At which pressure the volume per atom of La2ScGaO6 (Fm-3m) reaches 12.3 Å³, within 0.1 Å³, is determined below by a series of MACE-MPA-0 calculations in MACE. The available runs are restricted to the settings 0, 5, 10, 15 and 20 GPa.

The search starts at 10 GPa, where the result is 12.0 Å³. As the current value is too low and pressure lowers the volume per atom, the search moves to 5 GPa. The result there is 12.3 Å³. With this result the target of 12.3 Å³ is met within the tolerance, and the search ends.